The aim is to find the biaxial strain in the (10-10) plane at which K2BiSbO6 (R3) has a volume per atom of 16.35 Å³, to within 0.05 Å³. Calculations use PBE in VASP. Only the settings -4.5, -3, -1.5 and 0 % can be used.

We start at 0 %. The result is 17.03 Å³.

The current result is too high. It is known that stretching a crystal usually gives it more volume. This points to -3 %, which gives 16.36 Å³.

The target is met within the tolerance, and the search is complete.